Calculations with LDA in SIESTA 5.4.2 are used to identify the pressure that brings the volume per atom of GaTe (P6_3/mmc) to 25.280 Å³, within 0.100 Å³. Only the settings 0, 2, 4, 6 and 8 GPa are accessible to calculation.

The first run, at 0 GPa, gives 29.249 Å³. It is known that pressure lowers the volume per atom. As the value at this stage is too high, the search proceeds to 2 GPa, which gives 27.679 Å³. The direction of the last step was correct, but its size was insufficient, so a run at 4 GPa, beyond the previous setting, follows. It gives 26.597 Å³.

A linear estimate based on the last two results places the target near 6.4 GPa. The run is therefore made at 6 GPa, the closest available setting, and yields 25.727 Å³. Since the previous change was in the right direction but too small, the setting is advanced to 8 GPa, where the result is 24.994 Å³. No available setting reproduces the target of 25.280 Å³ within the tolerance. It lies between the results for the neighbouring settings 6 GPa and 8 GPa, of which 8 GPa comes closer, giving 24.994 Å³. A straight line through the two results reaches the target at approximately 7.2 GPa.